Searching crystals that contain bismuth for a chosen maximum zone-centre phonon frequency without LO shift

Among 13 crystals that contain bismuth, we look for a maximum zone-centre phonon frequency without LO shift of 138.70 cm⁻¹, within 20.00 cm⁻¹. Calculations with PBE in Quantum ESPRESSO handle one candidate at a time.

The following table shows the bulk modulus of each candidate. These values come from earlier calculations.

```
candidate,bulk modulus (GPa)
Na3Bi (Fm-3m),19.3
Al2BiAs (P-4m2),47.3
Ga3BiAs2 (I-4m2),50.0
Au2Bi (cubic Laves),102.8
TaNbBi2 (Imm2),107.8
LuBiO3 (P3m1),134.1
YNiBi (half-Heusler),79.9
Li3Bi (Fm-3m),28.6
AlGaBi2 (P-4m2),36.2
BiVO4 (Cmmm),150.9
AgBiO2 (Pmc2_1),44.6
ScAl2BiO6 (R3),154.4
InBi (P4/nmm),31.1
```

For crystals that contain bismuth, the bulk modulus and the maximum zone-centre phonon frequency without LO shift tend to rise together. Earlier results show that a higher bulk modulus mostly means a higher maximum zone-centre phonon frequency without LO shift. The search follows that hint.

1. First up is YNiBi, with a result of 174.76 cm⁻¹.
2. This is above the target. A candidate with a lower bulk modulus should help, and Ga3BiAs2 has one, at 50.0 GPa. Its result is 230.62 cm⁻¹.
3. Against expectation, the result for Ga3BiAs2 drifts away from the target. So the bulk modulus is only part of the picture. The search carries on. We're over the target, so the next candidate should have a lower bulk modulus. Li3Bi has 28.6 GPa, and it comes out at 309.09 cm⁻¹.
4. With Li3Bi, the value went the wrong way. The bulk modulus clearly does not tell the whole story. We continue. Na3Bi follows, chosen for its lower bulk modulus of 19.3 GPa. Result: 150.04 cm⁻¹.

This crystal is the one the search was looking for.